Density of Pb2TeSe (P4/mmm) as a function of pressure

This search varies the pressure for Pb2TeSe (P4/mmm). The target is a density of 8.080 g/cm³, give or take 0.030 g/cm³. The calculations use PBE in GPAW 26.7.0. We can run at 0, 1, 2 and 3 GPa. No other settings are possible.

The search begins with a run at 0 GPa, which gives 7.881 g/cm³. The value so far is too low. We know that pressure raises the density. This points to 1 GPa as the next setting. It gives 8.062 g/cm³. This is close enough to the target of 8.080 g/cm³. The search is complete.